## Selecting among crystals of four elements by band gap

One candidate at a time, HSE06@PBE calculations in GPAW 26.7.0 give the band gap of 11 crystals of four elements, until one reaches 2.241 eV within 0.100 eV. A prior relaxation with PBEsol provided the crystal structures for these calculations.

For all candidates, the mean atomic mass is known beforehand:

```
candidate              mean atomic mass (u)
NbInSi2O8 (I-4m2)                        33
Sr2MgMoO6 (I4/m)                         39
SiGePbN4 (I2_12_12_1)                    52
Rb2InAgCl6 (Fm-3m)                       61
Al2Ga2InP5 (Pm)                          46
Zn2HgSe2S (I-4m2)                        87
Sr3ZnHF7 (Amm2)                          39
MgAl4CdS8 (F-43m)                        36
Si4GePbN8 (Pm)                           36
Mg2GeS2O2 (Cm)                           31
Li2MgTa2O7 (I4/mmm)                      43
```

Among crystals of four elements, a higher mean atomic mass mostly goes with a smaller band gap, according to earlier results. This guides the choice of candidates.

Calculation of Si4GePbN8 comes first and gives 2.837 eV.

To lower the result, the search moves to a higher mean atomic mass, choosing Li2MgTa2O7 (43 u). Its result is 4.034 eV.

For Li2MgTa2O7, the result moved the wrong way. The mean atomic mass is therefore not the only factor, and the search continues. Since the value is above the target, a crystal with a higher mean atomic mass is chosen next. This is Rb2InAgCl6, at 61 u, and it gives 2.236 eV.

That is within the tolerance, which ends the search with this crystal.